At which biaxial strain in the (100) plane does the in-plane stress of Al2Ni (C2/m) come to 3.33 GPa, within 0.30 GPa? LDA calculations in VASP were used to find out. Runs were possible only at -1.5, -0.75, +0.75 and +1.5 %.

A first calculation at -1.5 % returned -3.46 GPa. The last result was too low. The next setting, +0.75 %, was chosen on the side indicated by the fact that more stretching needs more tensile stress. It gave 1.74 GPa.

A straight-line estimate through the last two results gave roughly +1.44 %. Rounded to the nearest available setting, +1.5 %, this yielded 3.38 GPa. That value lay within the tolerance, and the search was closed.